The question addressed here was at which strain along [11-20] under uniaxial stress the volume per atom of NbMo3C2N2 (P3m1) would equal 10.466 Å³ to within 0.007 Å³. It was answered with MACE-MPA-0 calculations in MACE 0.3.16. The grid of settings comprised -1.6, -0.8, 0, +0.8 and +1.6 % only.

The initial setting was 0 %, giving 10.500 Å³. The result was too high. It is known that stretching a crystal usually gives it more volume. The search therefore moved to -0.8 %, and this run gave 10.465 Å³. The value was within the tolerance, and the search was complete after two runs. Interpolation between the runs placed exactly 10.466 Å³ at about -0.777 %.